Calculations with SevenNet-l3i5+D3(BJ) in SevenNet 0.13.0 are used to find the biaxial strain in the (001) plane at which WMoSe2S2 (Pm) attains a minimum optical phonon frequency of 104.4 cm⁻¹, to within 0.5 cm⁻¹. Runs can be carried out at -4.5, -3, -1.5 and 0 %, and at no other setting.

The opening run is made at -4.5 % and gives 109.3 cm⁻¹. The value from the first run, made at the end of the available range, is too high. The search accordingly moves to the settings that remain on one side, beginning with -3 %, which gives 108.6 cm⁻¹. The direction was correct but the change too small. A run further on, at -1.5 %, yields 104.2 cm⁻¹. With the result inside the tolerance, the search is complete after three runs.